At which biaxial strain in the (100) plane does LiBeAs (P4/nmm) reach a c-axis lattice thermal conductivity at 300 K of 7.5 W/(m K), within 0.4 W/(m K)? We answer this with PBEsol calculations in VASP. Runs can only be done at -3, -1.5, 0, +1.5 and +3 %.

First, at 0 %: 5.1 W/(m K). The value is below the target. With only one point, the direction is unclear, so we try +3 % and get 2.2 W/(m K). A straight line through the last two runs reaches the target at about -2.5 %. The nearest available setting is -3 %, which gives 9.3 W/(m K). Linearly, the last two runs point to about -1.5 %. Running at -1.5 %, the nearest available, yields 7.3 W/(m K). That is close enough to the target of 7.5 W/(m K), and the search stops here.